The aim is to find the strain along [001] under uniaxial stress that gives SnO2 (rutile) a uniaxial stress of -3.48 GPa, to within 0.30 GPa. Runs with PET-MAD-S 1.6 in UPET 0.3.1 settle the question. Runs are available only at the following settings: -1, -0.5, +0.5 and +1 %.

At +1 %, the starting point, the result is 3.03 GPa. The value so far is too high. Since more stretching needs more tensile stress, the next setting to try is +0.5 %, and it gives 1.48 GPa. A linear estimate from the last two runs points to about -1.10 %. The run is made at -1 %, the nearest available setting, and yields -3.41 GPa. This is close enough to -3.48 GPa, so no further runs are needed.